At which pressure does the volume per atom of Ti3Ta2Nb2N7 (R3m) reach 10.30 Å³, within 0.02 Å³? We answer this with PBE calculations in VASP. Keep in mind that runs can be done at 0, 3, 6 and 12 GPa and nowhere in between.

The first run, at 3 GPa, gives 10.20 Å³.

So far the result is too low. We know that pressure lowers the volume per atom, so we move to 0 GPa and get 10.30 Å³. That is close enough to the target of 10.30 Å³, and we are done after two runs.